At which biaxial strain in the (001) plane does the band gap of MgZnS2 (P-4m2) come to 4.583 eV, within 0.008 eV? This was determined from DD-r2SCANH calculations in VASP 6.6.1. The crystal structures had been relaxed beforehand with PBEsol, a different method from the one used here. Apart from -0.75, 0, +0.75 and +1.5 %, no settings are accessible to the runs.

At 0 %, a value of 4.560 eV is obtained. Because the value lies below the target and the direction is unknown after one run, a run at +0.75 % followed. It gives 4.490 eV. The direction was wrong. At -0.75 %, on the other side, 4.587 eV is obtained. With this, the tolerance is satisfied and the search was stopped.